# Crystals of four elements screened by band gap

We search 11 crystals of four elements for a crystal whose band gap is 0.949 eV to within 0.100 eV. Each candidate is calculated separately with HSE06@PBE, using GPAW 26.7.0. The structures were not relaxed with the method used for these calculations. They come from an earlier relaxation with PBEsol. We already have the mean atomic mass for each crystal, as follows.

```
candidate    structure  mean atomic mass (u)
Al2Ga2GeO8        C2/m                  30.3
Al4GaAs4P          I-4                  50.8
Cs4Ag3AuO4        Fmm2                  93.0
AlGaIn6P8           Pm                  64.6
ZnBeTeSe           R3m                  70.2
ZnCdTeSe            Cm                  96.1
Mg3Hg3Se4S2         Cm                  87.9
Zn3HgSe2S2        P3m1                  77.3
Si2Ge3SnN8          C2                  36.1
CsKH2F4           I422                  31.3
Zr2SnPbO6       P4/mmm                  60.4
```

The choice is guided by earlier results for crystals of four elements, in which a higher mean atomic mass mostly goes with a smaller band gap.

First, Al4GaAs4P is calculated, with a result of 2.104 eV.

The result lies above the target, so we pick AlGaIn6P8, whose mean atomic mass of 64.6 u is higher. Its result is 1.530 eV.

From a straight line through the two most recent results, the target corresponds to a mean atomic mass of about 78.6 u. The closest remaining crystal is Zn3HgSe2S2 (77.3 u), with a result of 1.779 eV.

With Zn3HgSe2S2, the result moved the wrong way. The rule of thumb is only a rough guide, and the mean atomic mass is not all that matters. We carry on. Since the result is above the target, the next candidate should have a higher mean atomic mass. We choose Mg3Hg3Se4S2 (87.9 u), which gives 1.303 eV.

A linear estimate from the last two results places the target near a mean atomic mass of 95.8 u. The nearest remaining candidate is ZnCdTeSe (96.1 u), which yields 0.965 eV.

The result is within the tolerance, so this is the crystal we were looking for.